### Which biaxial strain in the (001) plane gives CaMnO2 (C2/m) the wanted mean nearest-neighbour distance

Runs with PET-OMat-S in UPET 0.3.1 are used to locate the biaxial strain in the (001) plane at which the mean nearest-neighbour distance of CaMnO2 (C2/m) equals 2.305 Å, within 0.001 Å. Available settings for the runs: -2.4, -1.6, -0.8 and 0 %. No other values can be run.

Run 1, at −2.4 %, gives 2.288 Å. Value too low at this point. Because stretching a crystal usually moves its atoms apart, the correction points toward −1.6 %. Run at −1.6 %: 2.297 Å. From a linear estimate through the last two points, the target lies at about −0.89 %. The nearest setting available is −0.8 %, which gives 2.305 Å. That meets the target 2.305 Å within tolerance. Search stopped after three runs.